**Which of the crystals of space group Pa-3 has the wanted formation energy**

This search covers 10 crystals of space group Pa-3. The target formation energy is -1.2194 eV/atom, with a tolerance of 0.0400 eV/atom. One candidate at a time is calculated with PBE, using Quantum ESPRESSO.

We already have the volume per atom of each candidate from earlier calculations. The values are as follows.

| candidate | volume per atom (Å³) |
|---|---|
| PdSe2 | 20.538 |
| ZnSe2 | 21.468 |
| CdSe2 | 25.608 |
| PtSb2 | 23.429 |
| RhSe2 | 18.751 |
| SnS2O6 | 14.839 |
| HgSe2 | 26.970 |
| OsS2 | 15.120 |
| ZrS2O6 | 16.943 |
| PdS2 | 17.656 |

For crystals of space group Pa-3, earlier results link volume per atom and formation energy. When the volume per atom is larger, the formation energy is mostly higher as well. This guides the search.

First, CdSe2 is calculated. Its formation energy is -0.3319 eV/atom. Since the result is too high, the next candidate has a smaller volume per atom. It is RhSe2, whose volume per atom is 18.751 Å³. The calculation gives -0.3986 eV/atom. The value lies above the target. So the next candidate should have a smaller volume per atom. We take SnS2O6, whose volume per atom is 14.839 Å³. The result is -1.2148 eV/atom. The value meets the target of -1.2194 eV/atom. The search ends with this crystal.